The aim is to find the strain along [010] under uniaxial stress at which Al2O3 (C2/m) has a band gap of 4.70 eV, within 0.01 eV. Method: LDA in VASP. The available settings are -1.6, -0.8, 0, +0.8 and +1.6 %, and no others can be run.

First run: 0 %, result 4.77 eV. The result is too high, and a single run cannot tell which way to move. At +1.6 % it is 4.69 eV.

The result lies within the tolerance, so no further run is needed. Interpolation puts the exact value of 4.70 eV at about +1.400 %.